## Band gap of SiC (P6_3mc) as a function of biaxial strain in the (0001) plane

The task for SiC (P6_3mc) is to find the biaxial strain in the (0001) plane that brings its band gap to 2.085 eV, within 0.010 eV, using PBEsol calculations in VASP. Of all possible settings, only -2.4, -1.6, -0.8 and 0 % can be used in a run.

The search starts at 0 %, which gives 2.109 eV.

With the starting run at the edge of the range and its value too high, all remaining candidates lie on one side. Result for -0.8 %: 2.052 eV. Between the neighbouring settings -0.8 % and 0 % the result passes 2.085 eV, but neither run lands within tolerance. Best available is 0 % (2.109 eV). Interpolating linearly gives about -0.34 %.